Choice of a crystal among films with (111) faces by electron affinity

The task is to find, among 12 films with (111) faces, one with an electron affinity of 3.645 eV within 0.200 eV. Candidates are calculated one by one with PBE in CP2K 2026.2.

The table gives the band gap of the candidates, known from earlier calculations.

```
candidate,crystal structure,film,band gap (eV)
CaICl(111),–,"8 Å, I at the surface",4.2
CaCl2(111),–,"8 Å, Cl at the surface",5.1
CaBrCl(111),–,"8 Å, Br at the surface",4.9
Cd3Cl2F4(111),–,"10 Å, Cl at the surface",2.9
CaClF(111),–,"8 Å, F at the surface",4.6
CeO2(111),fluorite,12.5 Å,1.8
Ge(111),diamond,"9.9 Å, H-capped",0.3
K2PtBr6(111),Fm-3m,11.5 Å,1.4
BaF2(111),fluorite,10.8 Å,6.1
Ca2OsH6(111),Fm-3m,4.1 Å,2.8
Cd3Br2F4(111),–,"10 Å, Br at the surface",2.0
Si(111),diamond,"15.8 Å, H-capped",1.1
```

For films with (111) faces, earlier results link a larger band gap to a smaller electron affinity in most cases. The choice of the next candidate follows this trend. The first candidate is CaBrCl(111), with an electron affinity of 2.825 eV. This is too low, so the next candidate has a smaller band gap: CaICl(111), at 4.2 eV. It gives 2.963 eV. A straight line through the two latest results gives about 0.7 eV for the band gap. The nearest candidate left, Ge(111) at 0.3 eV, gives 3.711 eV. Its result meets the target of 3.645 eV within the tolerance, and the search among the crystals ends.